The question is which of 13 crystals that contain vanadium has a mean nearest-neighbour distance equal to 2.1050 Å to within 0.0200 Å. Candidates are calculated one after another with PBEsol, using VASP 6.6.1.

Candidates and their known mean atomic mass:

| candidate | structure | mean atomic mass (u) |
|---|---|---|
| V2AlC | P6_3/mmc | 35 |
| NbV3C4 | Pm-3m | 37 |
| ScVGa2 | Pmmm | 59 |
| V2CoPtSi4 | Pm | 59 |
| RbV2O5 | Pmmn | 33 |
| VCr2 | CdI2 type | 52 |
| Ti3V2N5 | Immm | 32 |
| V2Ni5Pd5 | Pmmm | 77 |
| TiV2RuO6 | R3 | 35 |
| VWB4 | Pmma | 46 |
| TaVN2 | P-3m1 | 65 |
| ZrTiV2O8 | C222 | 31 |
| La2ScVO6 | P4/mmm | 47 |

The choice is guided by earlier results for crystals that contain vanadium: in these, the mean nearest-neighbour distance is mostly larger where the mean atomic mass is higher.

Run 1, RbV2O5: 1.8740 Å. The value is too low. La2ScVO6, with its higher mean atomic mass of 47 u, is calculated next and yields 2.1133 Å. The value lies within the tolerance around the target of 2.1050 Å, so this crystal is the one sought.